Screening crystals of four elements by formation energy

Here is the search for a formation energy of -1.410 eV/atom, within 0.100 eV/atom, among 9 crystals of four elements. Each candidate was calculated in turn with PBEsol in VASP.

From calculations done before, the volume per atom of each candidate is as follows:

| candidate | volume per atom (Å³) |
|---|---|
| SrZrZn6Ge3 (P-6) | 17.567 |
| AlFeSb2O6 (C2/m) | 11.006 |
| Na2Mg2CS (Pmm2) | 20.553 |
| Al3Ga2In2As7 (I-4m2) | 24.259 |
| Hg4TeSe2S (Pm) | 29.450 |
| CuHgSeS (P3m1) | 22.349 |
| La3Y3Nb2O14 (Pm) | 13.687 |
| NbW2CN2 (P-6m2) | 10.321 |
| La2ScAlO6 (R-3) | 11.904 |

For crystals of four elements, previous results suggest that the volume per atom and the formation energy mostly rise together. Candidates with a larger volume per atom should therefore have a higher formation energy, and I chose on that basis. Starting with La2ScAlO6, I got a formation energy of -3.529 eV/atom. With the result too low, CuHgSeS came next because of its larger volume per atom (22.349 Å³). It gave -0.113 eV/atom. A linear estimate from the last two results gives a volume per atom of about 18.383 Å³. The nearest candidate still left was SrZrZn6Ge3 (17.567 Å³), which gave -0.286 eV/atom. That is too high, so the next candidate needed a smaller volume per atom: La3Y3Nb2O14, with 13.687 Å³. It gave -3.456 eV/atom. Unfortunately, the search ended without finding it. What the results and the search rule point to is a volume per atom between 13.687 Å³ and 17.567 Å³, and there is no untested candidate left in that range. The closest value was that of SrZrZn6Ge3, at -0.286 eV/atom.